The question was which of 11 crystals of space group P3m1 has a minimum direct gap of 3.263 eV, within 0.200 eV. We calculated the minimum direct gap for one candidate at a time with HSE06 in VASP. The crystal structures had been relaxed with LDA before these calculations.

The candidates and their already known mean atomic masses were as follows.

| candidate | mean atomic mass (u) |
|---|---|
| AlGaIn4As6 | 84 |
| Cd3Te2Se | 112 |
| LaInO3 | 60 |
| AlGaSbAs | 73 |
| ScAl2InAs4 | 64 |
| LaScO3 | 46 |
| Ga3SbP2 | 65 |
| Al2SbAs | 63 |
| Cd2TeS | 96 |
| LaLuO3 | 72 |
| ScAlInN3 | 38 |

Earlier results had shown that, for crystals of space group P3m1, the mean atomic mass and minimum direct gap mostly move in opposite directions, a higher mean atomic mass going with a smaller minimum direct gap. This informed the choice. The first candidate was AlGaSbAs, and its minimum direct gap came out as 1.099 eV. The result fell short of the target, so we went to LaScO3, whose mean atomic mass of 46 u is lower. It gave 5.532 eV. A linear estimate gave about 60 u for the mean atomic mass. The closest candidate left was LaInO3, with 60 u, and it came out at 3.243 eV. This crystal met 3.263 eV, which ended the search after three runs.